### Density of SiS2 (I-42d) as a function of share of S replaced by Se

The question is: what share of S replaced by Se brings the density of SiS2 (I-42d) to 4.03 g/cm³, to within 0.08 g/cm³? The calculations use PBEsol in GPAW. The available settings are 0, 25, 50, 75 and 100 %. Values between them cannot be run.

We start at 0 %. The result is 2.36 g/cm³.

The result of the first run, made at the edge of the range of settings, was below the target. This leaves settings on one side only. Of these, 50 % is run next, with the result 3.27 g/cm³.

A straight line through the last two runs reaches the target at about 92 %. The nearest available setting is 100 %, and it gives 4.06 g/cm³.

This lies within the tolerance around the target, and the search is complete after three runs.

Here are all the runs from the steps above, in the order in which they were made.

```
share replaced (%)  density (g/cm³)
0                              2.36
50                             3.27
100                            4.06
```